Search among crystals of three elements for a given density

Among 9 crystals of three elements, one with a density of 5.45 g/cm³, within 0.20 g/cm³, is sought. Each candidate gets its own LAK calculation in VASP.

Known mean atomic mass of each candidate:

```
candidate     structure  mean atomic mass (u)
NaZnAs     half-Heusler                  54.4
Li2GaAu           F-43m                  70.1
Mg3PbS4           Pm-3m                  51.0
Si3SnO8            Immm                  27.6
YInN2              R-3m                  57.9
HfSnO4             Cmmm                  60.2
TaVSi2             Pmmm                  72.0
MgAl2O4             R3m                  20.3
NbCo2Ru          P4/mmm                  78.0
```

The choice follows earlier results for crystals of three elements: those with a higher mean atomic mass mostly have a higher density as well.

The first candidate is HfSnO4. Its density comes out as 8.03 g/cm³.

That is too high, so the next candidate should have a lower mean atomic mass: Mg3PbS4, with 51.0 u, which gives 4.05 g/cm³.

Following a straight line through the last two results, a mean atomic mass of about 54.2 u should fit. NaZnAs, with 54.4 u, is the nearest remaining and gives 4.31 g/cm³.

That is below the target, so the next candidate should have a higher mean atomic mass: YInN2, whose mean atomic mass is 57.9 u. It gives 6.88 g/cm³.

NaZnAs gave the closest result, 4.31 g/cm³. By the rule guiding the search and the results so far, the wanted crystal needs its mean atomic mass between 54.4 u and 57.9 u. No untried candidate is in that window, so the search stops after four runs.